The goal is the biaxial strain in the (0001) plane at which BiSb7Te12 (R3m) has a mean nearest-neighbour distance of 3.0310 Å, to within 0.0010 Å. Each run uses PBE+D3(BJ) in VASP 6.6.1. The choice of setting is limited to -1, 0, +1 and +2 %.

The first run, at +1 %, gives 3.0400 Å. Current value: too high. Because stretching a crystal usually moves its atoms apart, we move to -1 %. Result: 3.0210 Å.

A straight line through the last two results points to +0.1 %. The nearest setting we can use is 0 %. It gives 3.0306 Å. Close enough to the target of 3.0310 Å. The search ends after three runs.